Screening crystals that contain gallium for a given formation energy

Candidates: 11 crystals that contain gallium. Wanted: a formation energy of -1.27 eV/atom, allowing 0.05 eV/atom. Each is calculated in turn with r2SCAN+rVV10 in the unnamed plane-wave code.

The candidates and their volumes per atom, known from earlier runs:

<table>
<tr><th>candidate</th><th>structure</th><th>volume per atom (Å³)</th></tr>
<tr><td>HfGaAs2F</td><td>P-6m2</td><td>20.24</td></tr>
<tr><td>Lu3GaInN5</td><td>R3m</td><td>12.29</td></tr>
<tr><td>AgGaS2</td><td>P3m1</td><td>18.61</td></tr>
<tr><td>Ga2Fe2Se5</td><td>P-3m1</td><td>21.95</td></tr>
<tr><td>Ga2Bi2Te3S3</td><td>Pm</td><td>26.86</td></tr>
<tr><td>SrAlGaSe4</td><td>P4/nbm</td><td>26.48</td></tr>
<tr><td>Ga2AsN</td><td>Cm</td><td>16.06</td></tr>
<tr><td>AlGa3In2Sb6</td><td>P3m1</td><td>30.65</td></tr>
<tr><td>GaBSb2</td><td>P-6m2</td><td>27.92</td></tr>
<tr><td>Ga3AsP2</td><td>Cc</td><td>20.84</td></tr>
<tr><td>GaInSbP</td><td>Cm</td><td>26.94</td></tr>
</table>

Past results for crystals that contain gallium: where the volume per atom is larger, the formation energy is mostly higher too. Choosing candidates on that basis.

Began with AlGa3In2Sb6 and got -0.17 eV/atom. Going to a smaller volume per atom because the value is too high: HfGaAs2F, volume per atom 20.24 Å³, result -1.03 eV/atom. The last two results, joined by a straight line, meet the target at a volume per atom of about 17.33 Å³. Of the remaining crystals, Ga2AsN (16.06 Å³) is closest. It gives -0.37 eV/atom. This went the wrong way. Ga2AsN does not follow the rule, so there is more to it than the volume per atom. Search continues. Since the last result is too high, tried Lu3GaInN5 (a smaller volume per atom, 12.29 Å³) and got -1.30 eV/atom. This crystal meets the target of -1.27 eV/atom. Search ended after four runs.